The lattice parameter a of TiPdPt2Si4 (Pm) as a function of share of Si replaced by Sb

This section reports on a search for the share of Si replaced by Sb at which TiPdPt2Si4 (Pm) attains a lattice parameter a of 5.5871 Å, with a tolerance of 0.0060 Å. All runs use LDA in VASP. Runs are possible at 0, 6.25, 12.5 and 25 % and at no other settings.

The initial run was made at 25 % and produced 5.6248 Å. The first run used the setting at one end of the range, and its value came out too high. That leaves only the settings on one side, so 6.25 % is tried next. It gives 5.5489 Å.

A linear estimate from the last two results places the target at about 15.7 %. The run was made at 12.5 %, the closest setting available, and yielded 5.5854 Å. The result is within the tolerance, so no further runs are required.